Determination of the strain along [001] under uniaxial stress at which SiGe5N8 (Pm) attains a prescribed volume per atom

At which strain along [001] under uniaxial stress does the volume per atom of SiGe5N8 (Pm) come to 11.962 Å³, within 0.005 Å³? Calculations with r2SCAN+D3(BJ)-ATM, carried out in the unnamed code, are used to answer this. Only the settings -0.75, 0, +0.75 and +1.5 % are available for the runs.

A first run is made at 0 %. It gives 11.923 Å³. The current value is too low. It is known that stretching a crystal usually gives it more volume, so the search continues with +1.5 %, which yields 11.995 Å³.

A straight line through the last two runs reaches the target at about +0.81 %. The nearest available setting is +0.75 %, which gives 11.959 Å³. The target is thus met within the tolerance, and the search concludes after three runs.